The aim was to find the biaxial strain in the (100) plane at which the strain normal to the plane of MgZn3O4 (I-42m) reached -2.6 %, within 0.2 %. Calculations with rigid-ion Morse in LAMMPS were used. Runs were possible only at -1.5, -0.75, +0.75 and +1.5 %.

A first calculation at -0.75 % returned 1.2 %.

The last value came out too high. As a crystal that is stretched in a plane usually gets thinner across it, the appropriate side was clear, and +1.5 % produced -2.6 %.

This was close enough to -2.6 % to end the search. In total it took two runs.